At which share of Pd replaced by Pt does the mean nearest-neighbour distance of PdSe2 (Pa-3) reach 2.5685 Å, to within 0.0010 Å? Calculations with MACE-MPA-0 in MACE 0.3.16 are used to find out. Runs are possible at 0, 25, 50, 75 and 100 % and at no other settings.

The search starts at 0 %. The result there is 2.4969 Å. With the first run already at an end of the range and its value too low, there was just one direction left to go. Moving that way to 25 % gave 2.5289 Å. From the last two runs, a linear estimate places the target near 56 %. The run at 50 %, the nearest available, yields 2.5542 Å. A linear estimate from the last two runs puts the target at roughly 64 %. We therefore run at 75 %, the closest available setting, and obtain 2.5660 Å. The last step went the right way but not far enough, so the next run is at 100 %, further on. It gives 2.5688 Å. Since this is close enough to 2.5685 Å, the search ends at this point.